### Finding the pressure that gave Ti3TaSi4 (Pmmm) a set density

The question was at which pressure the density of Ti3TaSi4 (Pmmm) came to 6.305 g/cm³, within 0.009 g/cm³. This was answered by PBEsol calculations in GPAW. The runs were limited to 0, 1.5, 3 and 4.5 GPa. No other settings were possible.

Run 1 was made at 0 GPa and gave 6.239 g/cm³. Result too low. Because pressure raises the density, the search moved to 1.5 GPa, which returned 6.302 g/cm³. This result was close enough to the target of 6.305 g/cm³, within the tolerance, and the search was finished.